The mean nearest-neighbour distance of crystals that contain nickel: finding a match to a target

The task: find which of 11 crystals that contain nickel reaches a mean nearest-neighbour distance of 2.58 Å, within 0.01 Å, calculating one candidate at a time with MACE-MPA-0 in MACE. For all candidates the mean atomic mass is known beforehand:

| candidate | structure | mean atomic mass (u) |
|---|---|---|
| Ti3Ni | P6_3/mmc | 51 |
| CoNiTe4 | P-3m1 | 105 |
| Sc5NiSb3 | P6_3/mcm | 72 |
| Ni2As | P-62m | 64 |
| NiAg2PtSi4 | Pm | 73 |
| Co3Ni4Sn4 | P3m1 | 81 |
| Ni2Pt3Ru5 | P2/m | 121 |
| Co5NiSi3 | Amm2 | 49 |
| Ni2Si | antifluorite | 48 |
| HfNiGe | half-Heusler | 103 |
| Ni2Ge | P-62m | 63 |

In earlier results for crystals that contain nickel, mean atomic mass and mean nearest-neighbour distance mostly rise together, a higher mean atomic mass coming with a larger mean nearest-neighbour distance. The next candidate is chosen accordingly. First comes Ni2As, which gives 2.37 Å. That is too low, so a crystal with a higher mean atomic mass comes next: HfNiGe, with 103 u. It gives 2.54 Å. A straight line through the last two results puts the target at a mean atomic mass of about 112 u. Of the crystals left, CoNiTe4 comes nearest (105 u), and it gives 2.58 Å. With 2.58 Å, CoNiTe4 meets the target of 2.58 Å after three runs.